We seek the pressure for which the calculated minimum direct gap of TaPb2BiO6 (Pmm2) equals 1.40 eV within 0.03 eV. All runs use LDA in GPAW. The crystal structures were relaxed beforehand with rev-vdW-DF2. The setting can take only the values 0, 1.5, 3 and 6 GPa, and each run uses one of these.

The search starts at 0 GPa. The result there is 1.54 eV. An extreme setting was used first, and the value it produced is above the target. Because no setting lies further out, the search proceeds inward to 3 GPa, which gives 1.21 eV.

From a linear estimate based on the last two runs, the target should be reached at roughly 1.3 GPa. The nearest available setting is 1.5 GPa, so the next run is made there. It gives 1.38 eV. Since this value is within the tolerance, no further run is needed. In total, the search took three runs.

The following table gives the runs in the sequence in which they were carried out.

```json
[
  {"pressure (GPa)": 0, "minimum direct gap (eV)": 1.54},
  {"pressure (GPa)": 3, "minimum direct gap (eV)": 1.21},
  {"pressure (GPa)": 1.5, "minimum direct gap (eV)": 1.38}
]
```